**Looking for a crystal with a chosen maximum zone-centre phonon frequency without LO shift among crystals of space group C2/m that contain carbon**

My aim was to find a crystal among 12 crystals of space group C2/m that contain carbon with a maximum zone-centre phonon frequency without LO shift of 874 cm⁻¹, allowing a deviation of 10 cm⁻¹. Each candidate was calculated separately with PBE in the unnamed plane-wave code.

Earlier calculations give the mean nearest-neighbour distance for every candidate. I list them below.

```
candidate,mean nearest-neighbour distance (Å)
HfTa2Mo2C5,2.178
Ge3C,1.947
HfTiMo2C4,2.159
HfTi5W2C8,2.172
Hf2TiWC4,2.218
Ta4NbC5,2.227
Ta7NbC8,2.233
Zr2NbMoC4,2.252
Ta6SiC5,2.225
Zr8CN7,2.296
Nb3CN2,2.194
Na2CO3,1.691
```

I chose the next candidate based on earlier results for crystals of space group C2/m that contain carbon, where a larger mean nearest-neighbour distance usually comes with a lower maximum zone-centre phonon frequency without LO shift. The search started with HfTiMo2C4, whose maximum zone-centre phonon frequency without LO shift turned out to be 712 cm⁻¹. Since the result was below the target, I moved to a smaller mean nearest-neighbour distance and tried Ge3C (1.947 Å), which gave 878 cm⁻¹. I took this crystal as the answer, having made two runs.